# Finding the share of Ti replaced by Zr that gives TiSiGe (Fdd2) a chosen lattice parameter c

Using PBEsol in the unnamed plane-wave code, I searched for the share of Ti replaced by Zr at which TiSiGe (Fdd2) has a lattice parameter c of 8.4112 Å, with a tolerance of 0.0050 Å. Because the available runs cover just 0, 8.33, 12.5 and 25 %, the question can only be answered to the resolution of these settings.

At 0 %, the first calculation gives 8.3565 Å. The first run used the setting at one end of the available range, and the value it gave was too low. This meant that only the settings on one side of it were left to try, so the next run used 8.33 %, which gave 8.3918 Å. A linear estimate based on the last two runs gives about 12.9 %. The nearest available setting is 12.5 %, and there the result is 8.4119 Å. With 8.4119 Å at 12.5 %, the target is met, and three runs were needed altogether.

The table below lists all of the runs described above, in the order in which they were carried out.

\begin{tabular}{lr}
\hline
share replaced (\%) & c (Å) \\
\hline
0 & 8.3565 \\
8.33 & 8.3918 \\
12.5 & 8.4119 \\
\hline
\end{tabular}